At which biaxial strain in the (001) plane does Al2GeSe (I-42d) have a density of 3.525 g/cm³? A deviation of up to 0.006 g/cm³ is accepted. The search uses PBEsol calculations run in the unnamed plane-wave code. Calculations can be performed at 0, +1, +2 and +3 % and at no other setting.

Run 1: 0 %. Result: 3.613 g/cm³. Status: the value is too high. Known relation: stretching a crystal usually lowers its density. Next setting: +2 %. Result: 3.544 g/cm³. The last two results define a straight line. It meets the target near +2.6 %. The next run is at +3 %, the nearest available setting, and gives 3.514 g/cm³. The search ends without a match. The target, 3.525 g/cm³, falls between the results for +2 % and +3 %. These two settings are adjacent. Neither lies within the tolerance. The best result is 3.514 g/cm³, obtained with +3 %. Interpolating linearly gives about +2.6 %.

The table below lists all runs described above, in the order in which they were made.

```
strain (%)  density (g/cm³)
0                     3.613
2                     3.544
3                     3.514
```